Which of 12 crystals of four elements has a minimum direct gap of 7.5 eV, within 0.2 eV? To answer this, the minimum direct gap is calculated for one candidate at a time with HSE06@PBE in GPAW. For the relaxation of the structures, which was done first, PBEsol was used.

Each candidate's mean atomic mass, known beforehand, is given in the following table.

| candidate | mean atomic mass (u) |
|---|---|
| CsNaGeF6 (F-43m) | 38.1 |
| Hf2SnPb3O9 (P3m1) | 82.8 |
| MgZnCdTe3 (P6_3mc) | 97.5 |
| Mg2AlTlCl8 (Cmmm) | 47.0 |
| CdSi2PbO7 (C2) | 44.3 |
| MgZnSeS (Pmm2) | 50.2 |
| LiZnPS4 (I-4) | 33.1 |
| In2GeSnO7 (Cm) | 48.5 |
| Ga4InAs2P3 (Cm) | 63.6 |
| LaB2ClO4 (P-1) | 32.5 |
| YNbSi2O8 (I-4m2) | 30.5 |
| MgZn4CdO6 (Cm) | 41.2 |

Guided by earlier results for crystals of four elements, in which a higher mean atomic mass mostly came with a smaller minimum direct gap, the search picks its candidates accordingly.

First in line is MgZn4CdO6. Its calculated minimum direct gap is 2.5 eV. A lower mean atomic mass is needed after this low result, and LaB2ClO4, at 32.5 u, is calculated next, giving 7.4 eV. The result matches the target of 7.5 eV within the tolerance, so this is the crystal that was looked for.